Goal: find, among 10 crystals of four elements, a crystal whose maximum zone-centre phonon frequency without LO shift is within 10 cm⁻¹ of 702 cm⁻¹. The maximum zone-centre phonon frequency without LO shift of each candidate is calculated separately with SevenNet-0+D3(BJ) in SevenNet 0.13.0.

Values of bulk modulus from earlier calculations are available for all candidates and are shown in the following table.

| candidate | bulk modulus (GPa) |
|---|---|
| ZnGaTlO4 (R3m) | 156 |
| Al4TeSe2S (P3m1) | 31 |
| Y6ScInN8 (R-3m) | 159 |
| Sr2ZnTeO6 (C2/m) | 122 |
| RbKBi2F8 (P2/m) | 46 |
| ScGa2InO6 (Cm) | 118 |
| TaNbAl2O8 (Cm) | 182 |
| Ba3ZrSn2O9 (P-3m1) | 148 |
| Zn2Cd2SeS3 (R3m) | 63 |
| Y2GaInO6 (P-6m2) | 156 |

Within crystals of four elements, earlier results link a higher bulk modulus to a higher maximum zone-centre phonon frequency without LO shift in most cases. Candidates are chosen with this in mind.

The first candidate is TaNbAl2O8, with a maximum zone-centre phonon frequency without LO shift of 923 cm⁻¹. Since the value is above the target, the next candidate has a lower bulk modulus: ScGa2InO6 at 118 GPa, giving 691 cm⁻¹. Joining the last two results by a straight line gives a bulk modulus of roughly 121 GPa. Among those left, Sr2ZnTeO6 is nearest at 122 GPa. It yields 703 cm⁻¹. This is the crystal the search was looking for.